**Choosing the pressure to tune the mean nearest-neighbour distance of VCoB2 (I-4m2)**

At which pressure does the mean nearest-neighbour distance of VCoB2 (I-4m2) reach 1.9440 Å, within 0.0007 Å? Calculations with PBEsol in VASP answer this. The possible settings are 0, 2.5, 5 and 7.5 GPa, and no others.

The run at 0 GPa comes first and gives 1.9586 Å.

So far the result is too high, and pressure usually brings the atoms closer together. The search therefore moves to 2.5 GPa, with 1.9536 Å.

From a straight line through the last two runs, the estimate is 7.3 GPa. The run at 7.5 GPa, nearest to it, gives 1.9440 Å.

That is within tolerance, so no further run is needed. The search took three runs.

All runs, in the order made:

```
pressure (GPa)  mean nearest-neighbour distance (Å)
0                                            1.9586
2.5                                          1.9536
7.5                                          1.9440
```